# Selection from crystals that contain indium by estimated Vickers hardness

Among 12 crystals that contain indium, the aim is an estimated Vickers hardness of 13.05 GPa (tolerance 0.40 GPa). Candidates are calculated one by one using PET-OMat-S+D3(BJ) in UPET 0.3.1.

Previous calculations provide the following values of bulk modulus for the candidates:

\begin{tabular}{lrr}
\hline
candidate & structure & bulk modulus (GPa) \\
\hline
Al3InSbAsP2 & Pm & 67 \\
In4SbAs2P & P-42m & 52 \\
AlGa4In2N7 & Imm2 & 162 \\
AlGaIn2Sb4 & P-4m2 & 45 \\
Al3Ga2InSb6 & C2 & 51 \\
AlGa4InAs6 & R3 & 64 \\
Ga3InSb4 & P-4m2 & 48 \\
AlGa3In2N6 & Cm & 159 \\
AlIn3Sb3P & R3m & 49 \\
InP & wurtzite & 64 \\
InP & R-3m & 58 \\
GaIn5As6 & Cm & 56 \\
\hline
\end{tabular}

Earlier results for crystals that contain indium show that a higher bulk modulus mostly goes with a higher estimated Vickers hardness, which guides the choice of candidates. First, In4SbAs2P is calculated, yielding 3.71 GPa. The result falls short of the target. We turn to AlGa3In2N6, whose bulk modulus is higher at 159 GPa, and obtain 12.83 GPa. No further candidates need to be examined, since this crystal meets the tolerance.